Picking a crystal by its formation energy from crystals that contain zirconium

We look for a formation energy of −1.0176 eV/atom, within 0.1000 eV/atom, among 15 crystals that contain zirconium, calculating one candidate at a time with PBEsol in the unnamed code.

We already have the mean atomic mass for all of them, as listed below.

```
candidate	structure	mean atomic mass (u)
ZrHfTi2N4	Cmmm	52.7
Zr2HfTiN4	I-4m2	58.1
Ba2ZrPbO6	Fm-3m	66.9
ZrHf3Mn8	P3m1	88.8
Zr3RuN4	I4/mmm	53.8
Zr3NbO8	Pmmm	41.2
ZrHf3Nb4N8	P-6m2	69.4
ZrNbF6	Fm-3m	37.3
ZrHfTi2N2	Amm2	65.6
Zr2Ta2CN	P3m1	95.1
ZrHfSi2O8	C2/m	37.8
ZrMoN2	P4/nmm	53.8
Zr2RuN	P6_3/mmc	74.4
ZrHfWMo3	R3m	123.6
ZrTi3Si3Ge	Pm	49.0
```

Earlier results show a rule for crystals that contain zirconium: if the mean atomic mass is higher, the formation energy is mostly higher too. The choice follows this rule. Starting with ZrNbF6, we get a formation energy of −2.9545 eV/atom. The result is below the target, so we move to a higher mean atomic mass. The crystal ZrHf3Mn8, at 88.8 u, gives −0.2808 eV/atom. The last two results give a linear estimate of about 74.6 u for the mean atomic mass. Of the remaining crystals, Zr2RuN, at 74.4 u, is nearest, and it gives −1.0198 eV/atom. This crystal meets the target within the tolerance, and the search ends after three runs.